The task is to find the biaxial strain in the (0001) plane at which GaIn3Se4 (P3m1) has a band gap of 0.8 eV, to within 0.1 eV. The calculations use HSE06@PBE in GPAW. Before these calculations, the structures had been relaxed with PBE+D3(BJ), which is not the method used for the values here. Our choice is restricted to -2, -1, 0 and +1 %, because these are the only settings at which a run can be done.

The starting run at 0 % comes out at 1.0 eV. Since the result is too high and one run gives no direction, we add a run at +1 %. It gives 0.7 eV. With this, we are within the tolerance of the target, and no further runs are needed. To hit 0.8 eV exactly, interpolation between the runs suggests about +0.67 %.